We search 11 crystals of three elements for a volume per atom of 15.7 Å³, within 0.5 Å³, calculating one candidate after another with PBE as implemented in CP2K. We already know the mean atomic mass of each candidate, collected in the table below.

| candidate | mean atomic mass (u) |
|---|---|
| LiBiF6 (R-3) | 41 |
| NbAl2Ir (I-4m2) | 85 |
| Ti3VSi4 (Pmmm) | 38 |
| Al2CuAg (Heusler) | 56 |
| VMoC2 (P4/mmm) | 43 |
| Pb2TeSe (P3m1) | 155 |
| Ti2MoN3 (I4/mmm) | 39 |
| Sc3In2N5 (C2/m) | 43 |
| Zr4AlCd (P-6m2) | 84 |
| Li4Br3Cl (Pm-3m) | 38 |
| Al8As7P (Cm) | 48 |

Looking at earlier results for crystals of three elements, a higher mean atomic mass usually comes with a larger volume per atom. The search makes use of this.

Starting with VMoC2, the calculation gives 9.8 Å³. That is too low, so we turn to a crystal with a higher mean atomic mass: Al2CuAg, whose mean atomic mass is 56 u. It gives 15.4 Å³. With 15.4 Å³, Al2CuAg reaches the target of 15.7 Å³, after two runs.